## On the dependence of the lattice parameter a of Al3CoNi2 (P-3m1) on share of Ni replaced by Au

For Al3CoNi2 (P-3m1), we seek the share of Ni replaced by Au that brings the lattice parameter a to 4.0683 Å, allowing a deviation of 0.0030 Å. The values come from UPET 0.3.1 calculations with PET-OMat-S. Calculations are available at 0, 8.33, 16.67 and 25 % and at no other settings.

The search opens with a run at 25 %, which gives 4.1207 Å. Too high a value from the first run, made at the end of the available range, leaves only one direction open. The next run therefore uses 16.67 % and gives 4.1178 Å. The change was right in direction but too small. A run at 8.33 %, further along, yields 4.0924 Å. Fitting a straight line to the last two runs gives an estimate of about 0.4 % for the target. With 0 % as the nearest available setting, the result is 4.0674 Å. Since this falls within the tolerance, the search is complete.